Screening crystals that contain tantalum for a specified Debye temperature

With HISS in the unnamed plane-wave code, 8 crystals that contain tantalum are calculated one at a time until a Debye temperature within 6 K of 353 K is found.

For each candidate, the mean nearest-neighbour distance is already available from previous calculations, as follows.

| candidate | mean nearest-neighbour distance (Å) |
|---|---|
| TaNb (R-3m) | 2.819 |
| TaNb5 (F-43m) | 2.845 |
| TaW2Mo (Heusler) | 2.753 |
| TaPd (R-3m) | 2.827 |
| Ta5Nb (R-3m) | 2.806 |
| TaV3C4 (Pm-3m) | 2.100 |
| ZrTa2SiC4 (P3m1) | 2.003 |
| HfTa2SiC4 (P3m1) | 2.004 |

For crystals that contain tantalum, previous results show that the Debye temperature is mostly lower where the mean nearest-neighbour distance is larger. The next candidate is chosen with this in mind. Candidate 1: TaNb5. Result: 297 K. Too low. Moving to a smaller mean nearest-neighbour distance, the search takes TaW2Mo, whose mean nearest-neighbour distance is 2.753 Å, and obtains 352 K. This is the crystal that was sought, and the search ends.